Among 15 crystals of space group Cmmm, we want one whose mean nearest-neighbour distance is 3.0463 Å, within 0.0300 Å. The mean nearest-neighbour distance is calculated for each candidate in turn, with PBE in VASP.

For reference, the known values of mean atomic mass are:

```
candidate   mean atomic mass (u)
ZrTiSi2                    48.82
Li3SbTe4                   81.62
MnCrS4                     39.20
TaV4CrO12                  34.93
ZrTi3N4                    36.36
Zr2NbSiO8                  35.95
Ba3ZrTi2O9                 49.53
Ni3RuSi8                   41.82
MnSnO4                     39.61
MgHgF4                     50.15
Fe4Co3Pt                   74.41
Ge3PbO8                    46.09
TiMnO4                     27.80
Hf3TiO8                    59.28
Ni3IrSi8                   49.41
```

Within crystals of space group Cmmm, the mean nearest-neighbour distance is mostly larger when the mean atomic mass is higher, based on earlier results. We lean on that here.

The first candidate is ZrTiSi2, and its mean nearest-neighbour distance comes out at 2.6488 Å.

That is too low, so we move to a crystal with a higher mean atomic mass: Fe4Co3Pt, at 74.41 u. It gives 2.4757 Å.

The result for Fe4Co3Pt moved away from the target, against the rule of thumb, so mean atomic mass is clearly not the whole story. We carry on. Since the value is too low, we try Li3SbTe4, which has a higher mean atomic mass of 81.62 u. Result: 3.0412 Å.

This crystal fits the requirement, which wraps up the search after three runs.